## Crystals of space group R-3c that contain oxygen: search by band gap

Target: a band gap of 3.78 eV ± 0.20 eV, among 10 crystals of space group R-3c that contain oxygen. Each band gap is calculated individually with G0W0@PBEsol in VASP. The geometries used here were relaxed with PBEsol in a separate step. For all candidates, the mean atomic mass is known in advance:

| candidate | mean atomic mass (u) |
|---|---|
| Sc2O3 | 28 |
| In2O3 | 56 |
| Ga2O3 | 37 |
| AlBO3 | 17 |
| ScBO3 | 21 |
| ZnSiO3 | 28 |
| AlInO3 | 38 |
| NaNO3 | 17 |
| ZnCO3 | 25 |
| Al2O3 | 20 |

In earlier results for crystals of space group R-3c that contain oxygen, the band gap is mostly smaller where the mean atomic mass is higher. The search relies on this within these crystals.

The first candidate is Sc2O3, with a band gap of 6.44 eV. Too high. The next candidate, AlInO3, has a higher mean atomic mass of 38 u and gives 3.67 eV. AlInO3 meets the target of 3.78 eV with 3.67 eV, after two runs.